The objective is a band gap of 0.94 eV for Al3GaSb4 (P-43m), to within 0.01 eV, by adjusting the pressure. Each run is a GLLB-SC calculation in GPAW. All crystal structures had been relaxed with PBE before the present calculations were made. Only the following settings can be evaluated: 0, 1.5, 3 and 6 GPa.

A first calculation at 6 GPa yields 1.07 eV. With the first run at the limit of the range giving too high a value, the remaining settings all lie on one side of it. Of these, 3 GPa is taken next. The result is 0.94 eV. This satisfies the tolerance, and the search is concluded.